**Search among crystals that contain ruthenium for a wanted basal-plane product of resistivity and mean free path**

Of 12 crystals that contain ruthenium, which reaches a basal-plane product of resistivity and mean free path of 9.1 ×10⁻¹⁶ Ω m² (tolerance 0.4 ×10⁻¹⁶ Ω m²)? Each candidate is calculated in turn with PBEsol in the unnamed plane-wave code.

Candidates and their Fermi velocity from prior calculations:

```
candidate  structure  mean Fermi velocity (×10⁵ m/s)
AlGaRu2       P4/mmm                           4.546
Cu2RuMo       P4/mmm                           3.550
NbRuMo2       P4/mmm                           3.831
LaRu2         P6/mmm                           3.306
Al2Ru         P4/mmm                           8.184
IrRu3          P-6m2                           6.128
Ta2RuW        P4/mmm                           3.823
NbGaRhRu        P4mm                           3.911
HfRu2Ge       P4/mmm                           2.683
RuMo            R-3m                           5.703
CuRu3          P-6m2                           5.192
Cu2Ru      CdI2 type                           4.342
```

Among crystals that contain ruthenium, those with a higher Fermi velocity have mostly had a smaller basal-plane product of resistivity and mean free path in earlier results. The choice follows this trend.

For Cu2RuMo, calculated first, the result is 5.4 ×10⁻¹⁶ Ω m². Since the value is below the target, HfRu2Ge follows, with its lower Fermi velocity of 2.683 ×10⁵ m/s. It gives 20.8 ×10⁻¹⁶ Ω m². From a linear estimate the target lies at a Fermi velocity of about 3.342 ×10⁵ m/s. LaRu2, with 3.306 ×10⁵ m/s, comes nearest of those left and gives 9.2 ×10⁻¹⁶ Ω m². That matches the target within tolerance. The search ends with this crystal.